At which share of Zr replaced by Al does the lattice parameter a of ZrB2 (P6/mmm) come to 3.097 Å, within 0.010 Å? Calculations with LDA in ABINIT 10.8.3 are used to answer this. No runs can be made at settings other than 0, 33.3, 66.7 and 100 %.

A first run at 33.3 % yields 3.066 Å.

A second run at 66.7 % is needed to establish the direction, since the first value is too low. It gives 2.999 Å.

The change moved away from the target. A run on the other side, at 0 %, gives 3.134 Å.

The search ends without a setting inside the tolerance. Of the two neighbours 0 % and 33.3 %, which bracket 3.097 Å, the closer result comes from 33.3 %, with 3.066 Å. Interpolating linearly between them gives about 18 %.